## Search over share of Ag replaced by Ni for a chosen lattice parameter c of Al3Ag2 (P-3m1)

I want to know at which share of Ag replaced by Ni the lattice parameter c of Al3Ag2 (P-3m1) reaches 5.30 Å, within 0.03 Å. I answer this with MACE-MPA-0 calculations in MACE. The available runs cover 0, 25, 50, 75 and 100 % and nothing in between.

The first run, at 100 %, gives 4.88 Å.

My first run used a setting at one end of the available range, and the value came out too low. That left only the settings on one side. I ran 75 % next, and it gave 5.01 Å.

A linear estimate gives about 19 %. The nearest available setting is 25 %, and there the value is 5.29 Å.

This result meets the target within the tolerance, and three runs were enough.